At which pressure does the mean nearest-neighbour distance of MgZn4CuO6 (P3m1) reach 1.9720 Å, within 0.0020 Å? We answer this with PBE calculations in VASP. Calculations are available only at 0, 2, 4 and 8 GPa.

We begin at 0 GPa and obtain 1.9904 Å.

The value is too high. Since pressure usually brings the atoms closer together, the next setting is 4 GPa, which gives 1.9709 Å.

This is within tolerance of the target, and no further runs are needed.

Between the runs, interpolation gives about 3.77 GPa for exactly 1.9720 Å.